In this section I try to find which of 12 films with (110) faces that contain caesium has a work function of 1.945 eV to within 0.080 eV, calculating the work function of one candidate after another with PBEsol in GPAW.

Earlier calculations provide the mean nearest-neighbour distance of all the candidates, and these values are collected in the following table.

```
candidate         crystal structure                     film  mean nearest-neighbour distance (Å)
Cs2Ag5Br7(110)                    –  14 Å, Cs at the surface                                 2.90
CsNa2Bi(110)                Heusler                    8.6 Å                                 3.39
CsBa2(110)                        –   8 Å, Ba at the surface                                 4.54
CsRb2(110)                        –   8 Å, Rb at the surface                                 4.90
CsK(110)                     P4/mmm                   12.2 Å                                 4.79
Cs2WCl6(110)                      –   7 Å, Cl at the surface                                 2.61
Cs2PdPt2Se4(110)               Fmmm                    8.6 Å                                 2.68
Cs2WBr2Cl4(110)                   –   7 Å, Br at the surface                                 2.65
CsCd2(110)                        –   8 Å, Cd at the surface                                 3.60
Cs(110)                         fcc                   16.1 Å                                 5.31
Cs2WCl4F2(110)                    –    7 Å, F at the surface                                 2.42
Cs2WI2Cl4(110)                    –    7 Å, I at the surface                                 2.69
```

Previous results for films with (110) faces that contain caesium reveal a tendency for a larger mean nearest-neighbour distance to accompany a smaller work function, and the candidates were chosen with this in mind. The search begins with CsK(110), for which the calculation gives 2.254 eV. Since the result is too high, I chose a crystal with a larger mean nearest-neighbour distance next, namely CsRb2(110) (4.90 Å), and it gives 2.256 eV. The value for CsRb2(110) moved away from the target instead of toward it, so the mean nearest-neighbour distance is not the whole story, and further candidates were tried. Because the last result is too high, Cs(110) was taken next, as its mean nearest-neighbour distance of 5.31 Å is larger, and the calculation gives 1.995 eV. This value is sufficiently close to the target, so this crystal is the one the search was aiming for.